The aim here is to find the biaxial strain in the (10-10) plane at which WMoN2 (P3m1) has a volume per atom of 9.907 Å³ to within 0.010 Å³. We address this with PBEsol in VASP. Runs are available at -1.5, -1, -0.5 and 0 % and at no other settings.

The first run, at -1.5 %, gives 9.746 Å³. The value so far is too low. Since stretching a crystal usually gives it more volume, the next run moved to -1 %, which gave 9.807 Å³. The linear estimate based on the last two runs is about -0.18 %. Running at 0 %, the nearest setting on offer, gives 9.932 Å³. Between -1 % and 0 % the result passes the target. A run at -0.5 %, within that range, gives 9.868 Å³. None of the settings gives a result within the tolerance. The target, 9.907 Å³, falls between the results for -0.5 % and 0 %, which sit next to each other in the list. Of these, 0 % comes closer, with 9.932 Å³, while a straight-line estimate between the two gives about -0.20 %.